Our goal is to find, among 17 crystals of space group C2, a crystal with a formation energy of -1.5588 eV/atom, to within 0.1000 eV/atom. The formation energy is calculated with PBE in VASP 6.6.1, one candidate at a time.

We don't have to calculate the mean atomic mass. It is already known for all candidates:

| candidate | mean atomic mass (u) |
|---|---|
| ZrNbSi2Ge2 | 64.26 |
| Al2GaIn3As4P2 | 69.15 |
| Sc2Ta2Al3GaSi4 | 59.57 |
| WC3O8 | 28.99 |
| Al3AsP2O12 | 22.77 |
| Mg2Te3C2O3 | 50.34 |
| MgSc4HfIn2O12 | 40.21 |
| In2CuAgSe2S2 | 77.89 |
| Ga6SbAs2P3 | 65.24 |
| Ge3Sn3N8 | 49.01 |
| CdGe2SnO7 | 44.40 |
| AlInHgTe2Se2 | 107.93 |
| TiMoSi2Ge2 | 57.54 |
| CoNiCuRh | 71.02 |
| LaScSi2O7 | 32.00 |
| MgSc3HfIn3O12 | 43.71 |
| GeSe4C | 66.75 |

Earlier results for crystals of space group C2 show that those with a higher mean atomic mass mostly have a higher formation energy, and we use this to guide the choice.

1. Starting with TiMoSi2Ge2, the formation energy is -0.3403 eV/atom.
2. The result exceeds the target, so a lower mean atomic mass is needed. LaScSi2O7 has 32.00 u and gives -3.1875 eV/atom.
3. If we draw a straight line through the last two points, the target sits near a mean atomic mass of 46.61 u. The nearest remaining candidate is CdGe2SnO7, at 44.40 u, which gives -1.5470 eV/atom.

This result is close enough to -1.5588 eV/atom, which makes it the crystal we were after.